Search over biaxial strain in the (0001) plane for a target volume per atom of MoP (WC type)

For MoP (WC type), the question is which biaxial strain in the (0001) plane gives a volume per atom of 14.786 Å³ within 0.040 Å³. Each run is a PBE calculation in GPAW 26.7.0. Calculations are available only at -2, -1, 0, +1 and +2 %.

At 0 %, the starting point, the result is 14.555 Å³. The value so far is too low. Since stretching a crystal usually gives it more volume, the next run uses +1 %, which gives 14.758 Å³. This satisfies the tolerance. No more settings are tried.